# Selecting from crystals of four elements by formation energy

Which of 14 crystals of four elements has a formation energy of −1.0178 eV/atom, within 0.0600 eV/atom? We calculate the formation energy for one candidate at a time, with PBE+D3(BJ) in VASP.

We already know the volume per atom of every candidate from earlier calculations. Here they are.

| candidate | volume per atom (Å³) |
|---|---|
| V2Pt2Se7S (P3m1) | 19.710 |
| SnTeSeO8 (P3m1) | 15.775 |
| Sr3Ga2Cl2O5 (I4/mmm) | 15.373 |
| ZrPtP2F2 (Pm) | 17.960 |
| AlGa2Pd3I2 (I-4m2) | 20.340 |
| Cs2CaH2Cl2 (P4/mmm) | 30.506 |
| NbWMo2S8 (Pmm2) | 17.556 |
| Ta2Mo2TeSe7 (Pm) | 21.096 |
| NbW3Se5S3 (Pm) | 19.235 |
| ZrTi3N4Cl4 (Cmm2) | 17.275 |
| SbAsP2Cl2 (P-6m2) | 24.426 |
| TaWTe3Se (Pm) | 23.800 |
| TaWMo2S8 (P-6m2) | 17.664 |
| Al4In4Se5S3 (Pm) | 25.803 |

The choice follows a trend from earlier results for crystals of four elements: a larger volume per atom mostly comes with a higher formation energy.

We start with SbAsP2Cl2. The result is 0.1215 eV/atom. Above the target. Next comes ZrTi3N4Cl4, with a smaller volume per atom of 17.275 Å³. It gives −1.6749 eV/atom. The linear estimate gives a volume per atom of about 19.891 Å³. Of the crystals left, V2Pt2Se7S lies nearest, at 19.710 Å³. We get −0.5014 eV/atom. We draw a straight line through the last two points. It predicts the target near a volume per atom of 18.638 Å³. The closest remaining candidate is NbW3Se5S3 (19.235 Å³). Its result is −0.7616 eV/atom. Too high. NbWMo2S8 has a smaller volume per atom, 17.556 Å³. Its result is −1.0264 eV/atom. So this crystal is the one we want. The search ends.